At which biaxial strain in the (001) plane does the in-plane stress of BP (zinc blende) come to 3.5 GPa, within 0.9 GPa? This is answered with PET-OMat-S in UPET. The available runs are limited to -2.4, -1.2, +1.2 and +2.4 %.

The first setting is −2.4 %. It gives −9.5 GPa. The next run uses +1.2 % and gives 4.0 GPa. This choice follows from the last result, which was too low, and from the fact that more stretching needs more tensile stress. This meets the target of 3.5 GPa within the tolerance. The search is complete.